**Strain along [001] under uniaxial stress as a route to a target volume per atom in ZrMoSi4 (P2)**

To find the strain along [001] under uniaxial stress that brings the volume per atom of ZrMoSi4 (P2) to 15.038 Å³ within 0.010 Å³, runs with PBE in Quantum ESPRESSO 7.5 are made at several settings. Runs could be performed at -1.6, -0.8, 0, +0.8 and +1.6 % and at no other settings.

To begin with, a run at −1.6 % gives 14.885 Å³. Here the value was too low, and stretching a crystal usually gives it more volume. The next setting chosen on that basis was 0 %, giving 15.031 Å³. The result falls within the tolerance, which concluded the search.